## Searching crystals of space group Pbam for a given volume per atom

Which of these 11 crystals of space group Pbam has a volume per atom of 13.206 Å³, within 0.900 Å³? We find out by calculating one candidate after another with PBEsol in GPAW.

For each candidate we already have the mean atomic mass:

\begin{tabular}{lr}
\hline
candidate & mean atomic mass (u) \\
\hline
Ta2S5 & 74.60 \\
Mg2SnO4 & 33.05 \\
Cs2HgS2 & 106.11 \\
Sc2Pt3Si2 & 104.47 \\
Cs2HgTe2 & 144.32 \\
Al3Pt5 & 132.04 \\
Na2CdCl4 & 42.88 \\
Se & 78.97 \\
Nb2Pd3Se8 & 87.45 \\
Ta2O5 & 63.13 \\
Ta2Se5 & 108.11 \\
\hline
\end{tabular}

Earlier results for crystals of space group Pbam show that those with a higher mean atomic mass mostly have a larger volume per atom. That guides the choice here.

1. Starting with Ta2Se5, we get a volume per atom of 28.269 Å³.
2. Too high, so we go to a lower mean atomic mass: Na2CdCl4 (42.88 u), which gives 23.045 Å³.
3. Too high. So next a crystal with a lower mean atomic mass: Mg2SnO4, whose mean atomic mass is 33.05 u. It gives 11.143 Å³.

After three runs, the search ends without a match. The rule behind the search, together with the results, puts the mean atomic mass of the wanted crystal between 33.05 u and 42.88 u, and no candidate we have not yet tried lies in that interval. The nearest result was for Mg2SnO4, with 11.143 Å³.